Screening of crystals of four elements by effective electron mass

Which of 11 crystals of four elements has an effective electron mass of 0.193 mₑ, within 0.010 mₑ? The effective electron mass is calculated for one candidate at a time, with v2-sregTM in VASP 6.6.1. The geometries were taken from an earlier relaxation with r2SCAN.

The following table lists the candidates together with their band gap, taken from earlier calculations.

| candidate | structure | band gap (eV) |
|---|---|---|
| Ba2TaBiO6 | R-3 | 2.636 |
| Mg3ZnSi2O8 | R-3m | 4.008 |
| Sc2AlGaN4 | P3m1 | 2.834 |
| Mg3ZnGe2O8 | R-3m | 2.735 |
| BaCaHf2O6 | P4/mmm | 3.824 |
| BaCaSn2O6 | P4/mmm | 1.741 |
| Mg3ZnSn2O8 | R-3m | 1.552 |
| LiAl3As2Se2 | P-4m2 | 2.035 |
| ZnIn2SnO6 | R3 | 1.499 |
| Ba2TaAsO6 | Fm-3m | 2.378 |
| Mg2AlAgS4 | I-42m | 2.625 |

Among crystals of four elements, a larger band gap has mostly been found together with a larger effective electron mass in earlier results, and the selection was guided accordingly.

For the first candidate, Ba2TaAsO6, a value of 0.688 mₑ is found.

A crystal with a smaller band gap is required, as the last value is too high. Mg3ZnSn2O8, whose band gap is 1.552 eV, yields 0.262 mₑ.

Since the value is too high, a candidate with a smaller band gap is chosen. ZnIn2SnO6 (1.499 eV) gives 0.188 mₑ.

The target 0.193 mₑ is thereby met, so this crystal was taken as the one looked for.